# Tuning the shear modulus of Nb6CoRh (Pm-3) by share of Nb replaced by V

The aim was to find the share of Nb replaced by V at which the shear modulus of Nb6CoRh (Pm-3) came to 106 GPa, within 1 GPa. The runs used PBEsol in the unnamed plane-wave code. Only a fixed set of settings was available for the simulations: 0, 16.7, 83.3 and 100 %.

A first calculation at 0 % yielded 90 GPa. The first run had used the setting at one end of the range, and its value came out too low. That left only settings on one side, so the next run used 83.3 %, which gave 106 GPa. With that, the target of 106 GPa was met, and the search stopped.